Calculations with r2SCAN in VASP 6.6.1 determine at which biaxial strain in the (001) plane the volume per atom of Ti2Ta4WC7 (Cm) comes to 10.42 Å³ within 0.02 Å³. The available settings are limited to -2.4, -1.6, -0.8 and 0 %.

The search begins at 0 %, which gives 10.78 Å³. The current value is too high. Since stretching a crystal usually gives it more volume, the next run uses -1.6 % and gives 10.54 Å³.

A linear estimate from the last two runs places the target near -2.40 %. We run the closest available setting, -2.4 %, and obtain 10.43 Å³. This lies within the tolerance of the target, and the search ends here.